The aim of this part was to find the biaxial strain in the (0001) plane at which the maximum atomic spin moment of Mn2Sn (P6_3/mmc) reached 3.313 μB, within 0.010 μB. To answer this, calculations were run with PBE in CP2K 2026.2. The atomic positions and cell shapes came from an earlier relaxation with PBEsol. Because runs were possible at -2, -1, 0, +1 and +2 % only, the search was restricted to this set of settings.

A first run was made at 0 %. It gave 3.366 μB. The value was above the target. Since one run could not show the direction, a second run was made at -2 %, which gave 3.258 μB. The last two runs, joined by a straight line, pointed to about -1.0 %. Since the nearest available setting was -1 %, the run was made there. It gave 3.307 μB. This result was close enough to the target of 3.313 μB, and the search was stopped after three runs.